# How the strain along [11-20] under uniaxial stress controls the minimum direct gap of AlN (wurtzite)

Here the task is to find which strain along [11-20] under uniaxial stress gives AlN (wurtzite) a minimum direct gap of 4.16 eV, within 0.01 eV, and PBE calculations in VASP do the work. Now, runs can be done at -2.25, -1.5, -0.75 and 0 %, but not at any other setting.

Beginning at 0 %, the result is 4.06 eV. An extreme setting was tried first, and its value is too low. The search therefore moves to the remaining side, starting with -0.75 %, which yields 4.11 eV. A straight line through the last two runs reaches the target at about -1.50 %. The nearest setting we can use is -1.5 %, and it gives 4.16 eV. That result is within the tolerance, and the search ends.